Task: find the pressure at which CaS (rock salt) has a minimum direct gap of 3.00 eV ± 0.01 eV, using PBEsol in VASP 6.6.1. You can run the calculation at 0, 1, 2 and 4 GPa, but at no other setting.

The run at 1 GPa comes first and returns 2.97 eV. That is too low, and one run does not show which way to go, so a second run follows at 4 GPa: 2.88 eV. A linear estimate based on the last two runs gives about 0.0 GPa. The closest setting available is 0 GPa, with 3.00 eV. That meets the target 3.00 eV within the tolerance. Search complete after three runs.